We want the biaxial strain in the (0001) plane at which MgZnO2 (P3m1) has a mean nearest-neighbour distance of 1.9884 Å, give or take 0.0010 Å. I used PBE+D3(BJ) in GPAW to find it. The settings available to me are 0, +1, +2 and +3 %, and nothing in between.

At 0 %, the first result is 1.9807 Å.

The current value is too low. The relevant fact here is that stretching a crystal usually moves its atoms apart. Following it, the next setting is +1 %. That run gives 1.9883 Å.

This is close enough to 1.9884 Å. The search ends after two runs.